Which of 8 crystals of three elements has a formation energy of −2.967 eV/atom, within 0.100 eV/atom, is determined with PBE+U in VASP, the formation energy being calculated for one candidate at a time. The table below lists the volume per atom of the candidates as known from earlier calculations.

```
candidate  structure  volume per atom (Å³)
Na3MnO3       P2_1/c                  14.3
Eu2SnO4     P4_2/ncm                  15.4
SrCr2O5         C2/m                  12.2
Mn3TlF7         Imma                  15.2
EuCd4Ni4    P6_3/mmc                  19.1
Gd2B4O9          P-1                   9.7
GdAu3Pb6        Cmcm                  28.7
Gd3MnB7         Cmcm                  11.8
```

The choice is guided by earlier results for crystals of three elements, in which those with a larger volume per atom mostly have a higher formation energy.

A formation energy of 0.034 eV/atom is obtained for the first candidate, EuCd4Ni4. This is too high, so a crystal with a smaller volume per atom is taken next: Gd2B4O9, with 9.7 Å³. It gives −3.262 eV/atom. With a straight line through the last two results, the target is placed at a volume per atom of about 10.5 Å³. Of the candidates left, Gd3MnB7 is nearest, at 11.8 Å³, and the result is −0.513 eV/atom. From the results so far and the rule that guided the search, the wanted crystal is expected to have a volume per atom between 9.7 Å³ and 11.8 Å³. No untried candidate falls in this range, so the search is ended here. The closest result was obtained for Gd2B4O9, with −3.262 eV/atom.